The target is a mean nearest-neighbour distance of 2.057 Å for SrLi2Nb2O7 (I4/mmm), with a tolerance of 0.001 Å. The setting varied is the biaxial strain in the (001) plane. Each run uses PET-OMat-S in UPET. Calculations are available only at -1, 0, +1 and +2 %.

At 0 %, the first run gives 2.062 Å.

A result that is too high calls for a change of setting. The change is chosen because stretching a crystal usually moves its atoms apart. -1 % is taken next. It yields 2.057 Å.

The target of 2.057 Å is reached within the tolerance. The search ends after two runs.